Films that contain arsenic screened for a given electron affinity

Calculations with LDA in PySCF were made, one candidate at a time, to find which of 8 films that contain arsenic had an electron affinity of 5.38 eV within 0.04 eV. Relaxation of the structures had been done with PBEsol, ahead of the calculations listed here. Earlier calculations had already given the band gap of every candidate. These values are listed below.

| candidate | crystal structure | film | band gap (eV) |
|---|---|---|---|
| Al2InAsP2(11-20) | P3m1 | 6.0 Å | 0.5 |
| AlIn2SbAs2(010) | Imm2 | 8.7 Å | 0.7 |
| InAs(110) | zinc blende | 8.6 Å | 0.8 |
| Al2InAs2P(100) | I-4m2 | 4.1 Å | 1.5 |
| Al5As4P(100) | Imm2 | 6.0 Å | 0.2 |
| AlBSbAs(11-20) | P3m1 | 3.8 Å | 0.7 |
| In4AsPN2(100) | – | 8 Å, As at the surface | 0.9 |
| In3As2P(110) | C222_1 | 17.1 Å | 0.8 |

Previous results for films that contain arsenic indicated that the electron affinity mostly fell as the band gap rose, those with a larger band gap having a smaller electron affinity. The search followed this. The search began with In4AsPN2(100), which gave 4.56 eV. The result was too low. Next came Al5As4P(100), with a smaller band gap of 0.2 eV, which gave 5.38 eV. This one fell within the tolerance and was taken as the result of the search for 5.38 eV.